The aim was to find which of 10 crystals that contain oxygen had a band gap of 4.431 eV, within 0.300 eV. The band gap was calculated for one candidate at a time with HSEsol in the unnamed code. All crystal structures came from an earlier relaxation with LDA.

Known values of mean atomic mass for the candidates are listed below.

| candidate | structure | mean atomic mass (u) |
|---|---|---|
| SrLaCuO4 | I4mm | 51 |
| ZrGeO4 | I-4m2 | 38 |
| HfSiGe2O8 | Cmm2 | 40 |
| SnO2 | rutile | 50 |
| ZnBe5O6 | Cm | 17 |
| BaLaFe2O6 | Fm-3m | 48 |
| SrGdCuO4 | I4mm | 53 |
| Al2O3 | R-3c | 20 |
| CO2 | P4_12_12 | 15 |
| CO2 | fluorite | 15 |

Earlier results for crystals that contain oxygen showed that those with a higher mean atomic mass mostly had a smaller band gap. This guided the choice of candidates.

First, SnO2 was calculated, giving 2.964 eV. The value fell short of the target, so the search moved to a lower mean atomic mass, taking HfSiGe2O8 (40 u). It gave 4.408 eV. With 4.408 eV, HfSiGe2O8 came within the tolerance, and the search stopped after two runs.